At which share of Ir replaced by Cu does the density of Ir (fcc) come to 19.1 g/cm³, within 0.7 g/cm³? Calculations with PBEsol in VASP are used to answer this. Calculations are available only at the following settings: 0, 25, 50, 75 and 100 %.

Run 1 is made at 50 % and gives 16.5 g/cm³. The value is too low. One run does not indicate the direction, so a second run follows at 100 %, giving 9.3 g/cm³. A straight line through the last two runs reaches the target at about 32 %. The nearest available setting is 25 %, which gives 19.5 g/cm³. This meets the target within the tolerance. In total, three runs were needed.